### A target mean nearest-neighbour distance among crystals that contain tin

Among 10 crystals that contain tin, we look for a mean nearest-neighbour distance of 2.080 Å, within 0.030 Å. Calculations with WC in GPAW handle one candidate at a time.

For every candidate, the mean atomic mass is already known:

\begin{tabular}{lr}
\hline
candidate & mean atomic mass (u) \\
\hline
Hg2SnS3 (P-3m1) & 102.7 \\
Si2GeSn (Pmm2) & 61.9 \\
Be2GeSnAs4 (I-4) & 63.6 \\
Ge3Sn (Fm-3m) & 84.1 \\
Sn3N4 (I-43d) & 58.9 \\
HfSnO4 (Cmmm) & 60.2 \\
Ag3Sn (Fm-3m) & 110.6 \\
Pt7Sn (Fm-3m) & 185.5 \\
SiSnC2 (P-4m2) & 42.7 \\
CuAgSn2 (P-3m1) & 102.2 \\
\hline
\end{tabular}

For crystals that contain tin, the mean atomic mass and the mean nearest-neighbour distance tend to rise together. Earlier results show that a higher mean atomic mass mostly means a larger mean nearest-neighbour distance. The search follows that hint.

We start with Pt7Sn. The calculation gives 2.810 Å. The result is too high. The next pick is Hg2SnS3, with a lower mean atomic mass of 102.7 u. It returns 2.760 Å. This is above the target. A candidate with a lower mean atomic mass should help, and Sn3N4 has one, at 58.9 u. Its result is 2.055 Å. That makes this crystal the answer. It took three runs to find it.